This section identifies which of 8 crystals that contain indium has a maximum zone-centre phonon frequency without LO shift of 235.5 cm⁻¹, within 20.0 cm⁻¹. The maximum zone-centre phonon frequency without LO shift is calculated for one candidate at a time with PBE in VASP 6.6.1.

Each candidate's bulk modulus has been determined in earlier calculations. The values are as follows.

| candidate | bulk modulus (GPa) |
|---|---|
| SrIn2SbP (P6_3mc) | 39.45 |
| Al2Ga3InN6 (P-4m2) | 168.29 |
| AlGaIn2O6 (P-6m2) | 175.30 |
| ScInN2 (P4/mmm) | 177.54 |
| Sc2AlInO6 (R3) | 173.86 |
| InCd3 (Cu3Au type) | 37.38 |
| InCuTe2 (P3m1) | 39.91 |
| Al2InN3 (P3m1) | 162.63 |

Earlier results for crystals that contain indium show that those with a higher bulk modulus mostly have a higher maximum zone-centre phonon frequency without LO shift. This trend guides the choice of candidates.

1. Al2Ga3InN6 is taken first and gives 748.5 cm⁻¹.
2. As the result exceeds the target, the next candidate has a lower bulk modulus. This is InCd3, at 37.38 GPa, which gives 109.2 cm⁻¹.
3. A result below the target calls for a crystal with a higher bulk modulus. The next candidate, SrIn2SbP (39.45 GPa), gives 231.1 cm⁻¹.

With its result inside the tolerance, this crystal is the one sought, and no further candidates are examined.